# The minimum direct gap of crystals that contain oxygen and the search for a match

This search runs through 16 crystals that contain oxygen, one calculation at a time, until one has a minimum direct gap of 3.176 eV, within 0.300 eV. All calculations use G0W0@PBE in VASP. Before these calculations, each structure was relaxed with another method, PBE. Each candidate comes with a known mean atomic mass, as listed here.

| candidate | structure | mean atomic mass (u) |
|---|---|---|
| Sr2TiPbO6 | I4/m | 52.63 |
| ZrO2 | Pca2_1 | 41.07 |
| In2Ge2O7 | C2/m | 44.26 |
| KNaNbSbO6 | F-43m | 37.27 |
| CuScO2 | P6_3/mmc | 35.12 |
| LaTaPb2O6 | C2/m | 83.03 |
| BPO4 | I-4 | 17.63 |
| LiAlAs2O7 | C2 | 26.89 |
| Sr2ZrTiO6 | Fm-3m | 41.03 |
| Al2O3 | R-3c | 20.39 |
| Sr2ZrTiO6 | P4mm | 41.03 |
| BeO | rock salt | 12.51 |
| KNbO3 | cubic perovskite | 36.00 |
| ZnCdSn2O6 | R3 | 51.12 |
| HfSiO4 | Cmmm | 45.10 |
| NaNbO3 | R3m | 32.78 |

For crystals that contain oxygen, earlier results suggest a useful rule: where the mean atomic mass is higher, the minimum direct gap is mostly smaller. This helps decide which candidate to try. For Al2O3, tried first, the minimum direct gap is 8.511 eV. The result is above the target. Turning to a crystal with a higher mean atomic mass, we pick Sr2TiPbO6 (52.63 u) and get 2.554 eV. Following a straight line through the latest pair of results gives a mean atomic mass of about 49.26 u. At 51.12 u, ZnCdSn2O6 is the closest candidate left, and it gives 2.328 eV. Against expectation, the result for ZnCdSn2O6 is further from the target than before. The mean atomic mass is only part of the story, and the search proceeds. To bring the value up toward the target, we take In2Ge2O7, with a lower mean atomic mass of 44.26 u. Its result is 3.233 eV. With this, the target of 3.176 eV is met within the tolerance, and the search among the crystals is over.